The target is a strain normal to the plane of -0.994 % ± 0.200 % for FeNi (P4/mmm). The biaxial strain in the (001) plane is varied, and each setting is evaluated with PET-OMat-S in UPET. Only the settings -2, -1, +1 and +2 % can be used for the runs.

An initial calculation at -1 % resulted in 0.989 %.

As the result is too high and a crystal that is stretched in a plane usually gets thinner across it, the search was moved accordingly. With +2 %, -2.074 % was obtained.

From a straight line through the last two points, the target is expected at approximately +0.9 %, so the nearest available setting, +1 %, was used next, giving -1.017 %.

The target is thus reached at +1 %, with -1.017 %, after three runs.